Question: at which biaxial strain in the (11-20) plane does the volume per atom of LiTiS2 (P-3m1) reach 14.6 Å³, within 0.1 Å³? Calculations with LDA in VASP are used to answer it. Only the following settings can be checked: -0.8, 0, +0.8 and +1.6 %.

Run 1 was made at 0 % and gave 14.8 Å³. Current result: too high. It is known that stretching a crystal usually gives it more volume. That points to -0.8 %, which gives 14.6 Å³. That meets the target: at -0.8 %, the result is 14.6 Å³, after two runs in total.